**Dependence of the lattice parameter c of InAs (wurtzite) on pressure**

This experiment determines, with PBE in VASP, the pressure at which InAs (wurtzite) has a lattice parameter c within 0.0060 Å of 7.0921 Å. The available settings are limited to 0, 1, 2 and 3 GPa, and each run uses one of these.

At 1 GPa the first result is 7.1299 Å. At this stage the result is too high, and pressure usually shortens the lattice parameters. Setting 3 GPa is therefore run next. It gives 7.0515 Å.

Drawing a straight line through the two latest results puts the target near 2.0 GPa, so the next run is at 2 GPa. It gives 7.0888 Å. The value is within the tolerance, which ends the search after three runs.